For SiGe (P3m1), we seek the pressure at which the density equals 3.718 g/cm³ within 0.008 g/cm³, using GFN1-xTB calculations in tblite. For reference, the available settings are 0, 1, 2, 3 and 4 GPa, and no others.

Starting at 0 GPa, the calculation gives 3.626 g/cm³. A value that is too low calls for a change of setting, and pressure raises the density. The next choice is 1 GPa, with a result of 3.671 g/cm³. A linear estimate from the last two runs puts the target near 2.0 GPa. The closest setting that can be used is 2 GPa, and it gives 3.713 g/cm³. The value is now close enough to 3.718 g/cm³, and the search ends after three runs.

The table below lists every run described above, in the order in which they were made.

```json
[
  {"pressure (GPa)": 0, "density (g/cm³)": 3.626},
  {"pressure (GPa)": 1, "density (g/cm³)": 3.671},
  {"pressure (GPa)": 2, "density (g/cm³)": 3.713}
]
```